One at a time, 11 hydrogen-doped crystals that contain nitrogen are calculated with r2SCAN in VASP until one has a change in volume per atom of -0.08 %, within 0.01 %. The table lists the distance to the site's neighbours of each candidate from earlier calculations.

```
candidate  crystal structure                     defect  mean distance to neighbours (Å)
ZrHfN2                P4/mmm  H-doped, cell of 32 atoms                             2.25
MoN                 P6_3/mmc  H-doped, cell of 32 atoms                             2.16
TiN                rock salt  H-doped, cell of 32 atoms                             2.15
Hf2CN                   P2/m  H-doped, cell of 24 atoms                             2.34
ZrN                rock salt  H-doped, cell of 32 atoms                             2.28
Ta2CN                   Pmma  H-doped, cell of 32 atoms                             2.32
Zr2HfN3               I4/mmm  H-doped, cell of 30 atoms                             2.27
Zr2Ti2CN3               R-3m  H-doped, cell of 32 atoms                             2.28
TaNb2N3                 Cmcm  H-doped, cell of 24 atoms                             2.20
ZrHf2N2                  R3m  H-doped, cell of 35 atoms                             2.33
Zr2HfCN2                P3m1  H-doped, cell of 24 atoms                             2.35
```

In earlier results for hydrogen-doped crystals that contain nitrogen, distance to the site's neighbours and change in volume per atom mostly rise together, a larger distance to the site's neighbours coming with a larger change in volume per atom. The next candidate is chosen accordingly. For H-doped Zr2HfN3, the first candidate, the change in volume per atom is -0.14 %. Too low. Moving to a larger distance to the site's neighbours, the next candidate is H-doped ZrN (2.28 Å), which yields -0.07 %. Being close enough to -0.08 %, this crystal ends the search.